**Setting the minimum direct gap of CdHgS2 (Pna2_1) through the thickness of a film with (100) faces**

The goal is a minimum direct gap of 1.802 eV for CdHgS2 (Pna2_1), within 0.030 eV. We look for the thickness of a film with (100) faces that gives it. The runs use TASK in VASP. The structures were relaxed beforehand. That was done with HSE06. Nothing between the listed points is computed. The available settings are 3.6, 7.2, 10.8 and 14.3 Å.

We start at 10.8 Å. The result is 1.921 eV. The result is too high. We need a second point to see the trend. At 14.3 Å we get 1.791 eV. That is close enough to the target. The search took two runs.